In this example we search 13 crystals that contain scandium for one with an elastic constant C11 of 425 GPa, within 7 GPa. Each candidate's elastic constant C11 is calculated in turn with SevenNet-0+D3(BJ) in SevenNet 0.13.0.

Here is the volume per atom of each candidate, as found in earlier calculations.

```
candidate          volume per atom (Å³)
LuScO3 (R-3c)                      13.1
Sc4Zr3O12 (R-3)                    12.2
LaY2ScO6 (R3)                      14.6
ScAl2GaO6 (R3)                      9.6
ScAl6InN8 (R-3m)                    9.1
Sc4AlN5 (R-3m)                     10.5
YScInN3 (P3m1)                     12.7
Sc3BiO6 (R3)                       12.6
Y6ScInN8 (R-3m)                    13.9
ScTaSi2O8 (I-4m2)                  10.5
Sc4Zr2TiO12 (R-3)                  11.6
ScNbAs2 (P-6m2)                    18.6
ScTaGe2O8 (I-4m2)                  11.4
```

For crystals that contain scandium, earlier results suggest that the elastic constant C11 is mostly lower where the volume per atom is larger. This is our guide in choosing the next candidate.

The search starts with ScTaSi2O8, for which we obtain 399 GPa. That is too low, so we pick a crystal with a smaller volume per atom: ScAl2GaO6, whose volume per atom is 9.6 Å³. It gives 371 GPa. With ScAl2GaO6, we have moved away from the target despite the rule of thumb. The volume per atom alone does not decide the result, and we carry on searching. We are below the target, so we go to ScAl6InN8, whose volume per atom is smaller at 9.1 Å³. This gives 428 GPa. This lies within the tolerance, so we have found our crystal after three runs.